To find a crystal with a band gap of 0.606 eV, within 0.100 eV, candidates from a set of 13 crystals that contain gallium are calculated one by one. The calculations use LDA in SIESTA 5.4.2. All crystal structures in this set come from an earlier relaxation with PBE. Below, the candidates are listed with their mean atomic mass, which did not need to be calculated for the search.

| candidate | mean atomic mass (u) |
|---|---|
| AlGaInSbAs2 (Pmn2_1) | 80.52 |
| GaAl3N4 (Cm) | 25.84 |
| Al3Ga2As5 (R3m) | 59.50 |
| ScAlGa6O12 (P1) | 34.11 |
| AlGa (P-3m1) | 48.35 |
| YAlGaN3 (Cm) | 37.94 |
| AlGa3InN5 (R3m) | 42.10 |
| Al2GaInO6 (P-3m1) | 33.45 |
| ScGaN2 (R-3m) | 35.67 |
| ScTi4TaGa8 (C2/m) | 69.65 |
| Ga3BP4 (P-43m) | 42.98 |
| GaCu2Ag4Si (R-3m) | 82.05 |
| GaIn2N3 (I-4m2) | 56.90 |

Among crystals that contain gallium, earlier results suggest that the band gap mostly falls as the mean atomic mass rises. The search uses this to choose the next candidate.

The search begins with AlGa, which gives 0.000 eV. To bring the result up, the search picks a crystal with a lower mean atomic mass: YAlGaN3 (37.94 u). It gives 2.292 eV. A linear estimate from the last two results places the target near a mean atomic mass of 45.60 u. The closest remaining candidate is Ga3BP4, at 42.98 u. It gives 1.109 eV. This search did not find a matching crystal in three runs. Its results, read together with the search rule, place the wanted mean atomic mass between 42.98 u and 48.35 u. No untried candidate has a mean atomic mass within those bounds. The closest value obtained was 1.109 eV, for Ga3BP4.